**Screening sheets that contain zirconium for a target band gap**

This search goes through 9 sheets that contain zirconium, calculating the band gap of each in turn with vdW-DF-cx in SIESTA 5.4.2, until one reaches 0.78 eV within 0.07 eV.

The mean nearest-neighbour distance of each candidate is known from earlier calculations, as listed below.

| candidate | form | mean nearest-neighbour distance (Å) |
|---|---|---|
| ZrNCl | 2 layers | 2.34 |
| ZrMo2O8 | single layer | 1.80 |
| ZrTeSe | single layer | 2.76 |
| ZrHfSe10 | single layer | 2.59 |
| ZrSn2S6 | single layer | 2.58 |
| ZrHf2S6 | single layer | 2.54 |
| ZrWS4 | single layer | 2.46 |
| ZrMo2S6 | single layer | 2.45 |
| ZrTi2S6 | single layer | 2.44 |

Guiding the choice is a trend from earlier results for sheets that contain zirconium: those with a larger mean nearest-neighbour distance mostly have a smaller band gap.

A first calculation, for ZrTeSe, returns 0.00 eV. That is too low, so a crystal with a smaller mean nearest-neighbour distance is next: ZrSn2S6, whose mean nearest-neighbour distance is 2.58 Å. It gives 0.82 eV. That matches the target of 0.78 eV, so this is the crystal the search was looking for. Total: two runs.